## Finding the strain along [100] under uniaxial stress that gives Ga3Co (P4_2/mnm) a chosen uniaxial stress

For Ga3Co (P4_2/mnm), the question is which strain along [100] under uniaxial stress brings the uniaxial stress to −3.23 GPa, within 0.30 GPa. Runs with PBE in GPAW 26.7.0 settle it. For this question the available settings are -2, -1, +1 and +2 %, and the answer must be drawn from among them.

The first run, at −1 %, gives −1.66 GPa. The value so far is too high. Since more stretching needs more tensile stress, the next setting lies on the side that corrects this, and it is −2 %. It gives −3.35 GPa. The target of −3.23 GPa is thus met within the tolerance, and the search ends.